Target: a band gap of 2.176 eV, within 0.100 eV, among 13 crystals of four elements. Candidates are computed in turn with TPSS in VASP 6.6.1. Before these calculations, the crystal structures had been relaxed with PBE.

Each candidate's mean atomic mass is known beforehand and listed below.

| candidate | structure | mean atomic mass (u) |
|---|---|---|
| Sr2TiSnO6 | Fm-3m | 44 |
| Sr2MgMoO6 | I4/m | 39 |
| Rb2ScAgBr6 | Fm-3m | 80 |
| Nb2RuWO8 | Cmm2 | 50 |
| TiWCN | P3 | 64 |
| NbInGe2O6 | Amm2 | 45 |
| GaIn2BiSb2 | Cm | 125 |
| ZrTi2Pb3O9 | Pm | 64 |
| Sr2ZrSnO6 | Amm2 | 48 |
| Pt3Ge3BC | Amm2 | 103 |
| TiCrPb2O6 | P4/mmm | 61 |
| Sr2ZrHfO6 | P4/m | 54 |
| AlGaCoRu | P4mm | 64 |

Among crystals of four elements, those whose mean atomic mass is higher have mostly shown a smaller band gap in earlier results. The search uses this as a guide.

1. TiCrPb2O6 comes first. Its band gap is 0.000 eV.
2. To go up, the next choice is Sr2MgMoO6, whose mean atomic mass of 39 u is lower. It gives 2.221 eV.

This is the crystal that was wanted, and the search ends.